The question here is what biaxial strain in the (001) plane brings the density of Ti5SiN8 (F-43m) to 4.41 g/cm³, to within 0.01 g/cm³. Calculations with PET-MAD-S 1.6 in UPET 0.3.1 answer it. The settings we could run are -2, -1, 0, +1 and +2 %. Nothing in between was computed.

Starting at -2 % gives 4.43 g/cm³. The value so far is too high. Since stretching a crystal usually lowers its density, the next run goes to 0 %, which gives 4.33 g/cm³. Since the target falls between -2 % and 0 %, I tried -1 % in between and got 4.38 g/cm³. Between -2 % and -1 % there is no other setting, and the target of 4.41 g/cm³ sits between their results. Neither is within the tolerance. The nearer one is -2 %, giving 4.43 g/cm³. Drawing a straight line between the two gives about -1.6 % for the target.

All runs described above are collected in the table below, in run order.

| strain (%) | density (g/cm³) |
|---|---|
| -2 | 4.43 |
| 0 | 4.33 |
| -1 | 4.38 |